Which of 11 crystals that contain selenium had a density of 7.9 g/cm³, within 0.2 g/cm³? To find out, we calculated the density of one candidate at a time, using optB88-vdW in CP2K. For every candidate, the mean atomic mass was known in advance. It is given in the table below.

| candidate | structure | mean atomic mass (u) |
|---|---|---|
| RuSe2 | Pa-3 | 86.34 |
| Ge4PbTe2Se3 | R3m | 98.98 |
| Pt4Se5S3 | P3m1 | 105.95 |
| SnPSe3 | C2/m | 77.32 |
| Pt3SnSe8 | C2/m | 111.31 |
| ZnBiAsSe | R3m | 107.06 |
| Cd4SeS3 | Cm | 78.10 |
| HfSeS | P-6m2 | 96.51 |
| TiNbSeS3 | P3m1 | 52.65 |
| ReSeS | R3m | 99.08 |
| Sc2TeSe | P3m1 | 74.12 |

We used a trend seen in earlier results for crystals that contain selenium: those with a higher mean atomic mass mostly had a higher density. This guided which candidate we picked.

We began with HfSeS and obtained a density of 6.7 g/cm³. We were below the target. Following the rule of thumb, we tried Pt3SnSe8, whose mean atomic mass of 111.31 u is higher. The result was 7.9 g/cm³. Its result fell within the tolerance of the target, and we ended the search after two runs.